A search among crystals of space group P3m1 that contain nitrogen for a given elastic constant C33

This page tracks a search through 16 crystals of space group P3m1 that contain nitrogen for an elastic constant C33 of 273.24 GPa within 20.00 GPa, with each candidate calculated separately in UPET 0.3.1 at the PET-MAD-S 1.6 level. From previous calculations we already know the formation energy of each candidate. These values are listed here.

```
candidate,formation energy (eV/atom)
TaNb2VN4,-1.3371
Y5GaN6,-1.5688
AlGa3In2N6,-0.5735
In3P2N,-0.1360
Ga3SbPN,-0.0866
Al3B2AsN6,-0.7545
ZrTaNb4N6,-1.4299
Al2Ga3BiN6,-0.6544
YAlIn2N4,-0.7820
Hf2VCN2,-1.4836
ScAlIn4As4N2,-0.3743
Nb2Mo2CN3,-0.7000
AlGa5As2N4,-0.3364
Ga2InN3,-0.4149
Al2Ga4In6As9N3,-0.2028
Al3B3PN5,-0.8210
```

Earlier results for crystals of space group P3m1 that contain nitrogen show that those with a higher formation energy mostly have a lower elastic constant C33, and this guides which candidate to try next.

The first candidate is In3P2N, and its elastic constant C33 comes out as 158.18 GPa.

Below target. The next choice is Ga2InN3, with a lower formation energy of -0.4149 eV/atom. Its result is 356.08 GPa.

Fitting a straight line through the two most recent results gives a formation energy of about -0.2982 eV/atom, and the nearest remaining candidate, AlGa5As2N4 at -0.3364 eV/atom, yields 259.95 GPa.

With this result the search is complete, as this crystal is the one we set out to find.